This section determines, by PBEsol calculations in SIESTA 5.4.2, the share of Mg replaced by Ca that brings the formation energy of Mg3CdI2N2 (Cmm2) to -0.811 eV/atom within 0.020 eV/atom. Calculations are available only at the following settings: 0, 33.3, 66.7 and 100 %.

At 100 % the calculation yields -1.036 eV/atom. With 33.3 %, the next run gives -0.808 eV/atom. This setting was chosen because the first run, made at the outermost available setting, gave a value below the target, which leaves settings on one side only. The tolerance is met, and no further runs are needed. The search took two runs.